### Density across crystals of space group I4/mmm that contain silicon: looking for a match to the target

We looked for a crystal among 10 crystals of space group I4/mmm that contain silicon whose density is 6.53 g/cm³, within 0.10 g/cm³, calculating one candidate at a time using r2SCAN in GPAW.

The mean atomic mass of every candidate is already known and is listed below.

```
candidate  mean atomic mass (u)
Co2PtSi6                  53.50
VSi2                      35.70
TaSi2                     79.04
YRh2Si2                   70.18
SrIn2Si2                  74.69
NiIr2Si6                  67.96
SrAg2Si2                  71.91
Ni2PtSi6                  53.44
YNi2Si2                   52.49
NbSi2                     49.69
```

Among crystals of space group I4/mmm that contain silicon, a higher mean atomic mass has mostly gone with a higher density in earlier results, and the search uses this.

1. A first calculation for YRh2Si2 yields a density of 7.13 g/cm³.
2. Too high, so we looked for a lower mean atomic mass. The choice is NiIr2Si6, whose mean atomic mass is 67.96 u, and the result is 7.75 g/cm³.
3. With NiIr2Si6 the value went the wrong way, contrary to the rule of thumb. Clearly the mean atomic mass does not decide everything, and the search goes on. Since the value is too high, the next candidate should have a lower mean atomic mass. That is Co2PtSi6, at 53.50 u, and it yields 6.53 g/cm³.

The search is finished: this is the crystal that was sought, found after three runs.